This section finds the thickness of a film with (10-10) faces at which the mean nearest-neighbour distance of PdTe2 (CdI2 type) comes to 2.686 Å, within 0.001 Å, using calculations with PBE in GPAW 26.7.0. Calculations are available only at 7.1, 10.6, 14.2 and 17.7 Å.

The calculation at 7.1 Å, the first in the series, gives 2.666 Å. The search began at the end of the range of settings, where the result came out too low. This leaves settings on one side only. With 10.6 Å the calculation gives 2.671 Å. The last step helped but fell short, so 14.2 Å, further on, comes next. It yields 2.680 Å. The value came closer but not close enough, so the search continues further, at 17.7 Å. It gives 2.686 Å. The result is within the tolerance, and with that the search is complete after four runs.

All the runs described above are collected in the following table, in the order they were carried out.

```
thickness (Å)  mean nearest-neighbour distance (Å)
7.1                                          2.666
10.6                                         2.671
14.2                                         2.680
17.7                                         2.686
```